Selecting from crystals of three elements by minimum direct gap

Which of 14 crystals of three elements has a minimum direct gap of 12.16 eV, within 0.20 eV? The minimum direct gap is calculated with DD-RSH-CAM in VASP 6.6.1, one candidate at a time. The structures were relaxed with a different method, r2SCAN, before these calculations.

The mean atomic mass is already known for every candidate:

```
candidate         structure  mean atomic mass (u)
KZnF3      cubic perovskite                  32.3
SrCa2S3               P-3m1                  44.0
AlGa3Sb4               Amm2                  90.4
AgGaS2                  R3m                  60.4
SrCa2P2               P-3m1                  45.9
HfIrSb         half-Heusler                 164.2
AlGa3P4                Amm2                  45.0
SrCa2N2               P-3m1                  39.2
ZnBeS2                  R3m                  34.6
Ca2SeS                P-4m2                  47.8
MgHfN2             I4_1/amd                  57.7
ZrIrSb         half-Heusler                 135.1
Sr2CaO3               P-3m1                  43.9
Mg3ZnS4               P-43m                  33.3
```

For crystals of three elements, earlier results show that the minimum direct gap is mostly smaller where the mean atomic mass is higher. This helps in choosing which candidate to try.

HfIrSb is calculated first. The result is 1.61 eV. That is too low, so the next candidate has a lower mean atomic mass: KZnF3, with 32.3 u. It gives 12.27 eV. This is the crystal the search was aiming for.